Which of 8 crystals of two elements has a density of 8.84 g/cm³ within 0.30 g/cm³? Density is calculated one candidate at a time with PBE in the unnamed code.

Mean atomic mass, already known, for each candidate:

```
candidate	mean atomic mass (u)
Pt4C (Pm-3m)	158
GeSn (Fmmm)	96
Na2O (Pnma)	21
RuSb2 (Pnnm)	115
Cu5Pt3 (P-6m2)	113
WO2 (P2_1/c)	72
Ti3Au (Cu3Au type)	85
ZrCu (Cm)	77
```

Earlier results for crystals of two elements show that a higher mean atomic mass mostly goes with a higher density. This guides the choice of candidates.

First candidate: Pt4C, 18.23 g/cm³. The result is too high, which points to a lower mean atomic mass. The next candidate is therefore Ti3Au, with a mean atomic mass of 85 u, and it gives 8.37 g/cm³. A straight line through the last two results puts the target at a mean atomic mass of about 88 u. Nearest among those left is GeSn (96 u), giving 6.58 g/cm³. The result for GeSn runs against the rule of thumb, showing that more than mean atomic mass matters. The search continues. Since the result falls short, the next pick has a higher mean atomic mass: RuSb2 at 115 u, yielding 8.73 g/cm³. This crystal is the one looked for, and the search ends here.